Which of the crystals that contain germanium has the wanted longitudinal speed of sound

The target is a longitudinal speed of sound of 4.6 km/s, within 0.1 km/s. There are 10 crystals that contain germanium to choose from. Candidates are calculated one by one, using LDA in GPAW. Each candidate comes with a known mean atomic mass. The values are listed here.

```
candidate              mean atomic mass (u)
Mo6SiGe (Pm-3)                        84.55
ZrHfGe2O8 (I-4)                       45.25
NiGe (CsCl type)                      65.66
Ge3C (P-4m2)                          57.48
Fe2CoGe (F-43m)                       60.81
GeS (rock salt)                       52.34
GeTe (rock salt)                     100.11
ZrPtGe (half-Heusler)                119.64
SiGe3 (P-4m2)                         61.49
PdGe2 (fluorite)                      83.89
```

For crystals that contain germanium, earlier results link two properties. When the mean atomic mass is higher, the longitudinal speed of sound is mostly lower. The search follows this trend.

First comes PdGe2. Its result is 4.1 km/s. The value falls short. So the search moves to a lower mean atomic mass. Next is NiGe, with 65.66 u. It yields 4.6 km/s. This is the crystal we were looking for.